We search for the biaxial strain in the (001) plane at which the density of BaPtGe (P2_13) reaches 9.00 g/cm³ within 0.01 g/cm³, computing each run with PBEsol in VASP. The setup permits runs at -3, -2, -1 and 0 %. No intermediate or further settings enter the calculation.

At 0 %, the first calculation yields 8.82 g/cm³.

So far the value is too low. We know that stretching a crystal usually lowers its density. The next run therefore uses -2 % and returns 8.94 g/cm³.

A straight line through the two latest runs points to about -3.0 %. The closest available setting, -3 %, returns 9.00 g/cm³.

With this result inside the tolerance around the target of 9.00 g/cm³, the search concludes after three runs.

The following table records each run in the sequence in which it takes place.

| strain (%) | density (g/cm³) |
|---|---|
| 0 | 8.82 |
| -2 | 8.94 |
| -3 | 9.00 |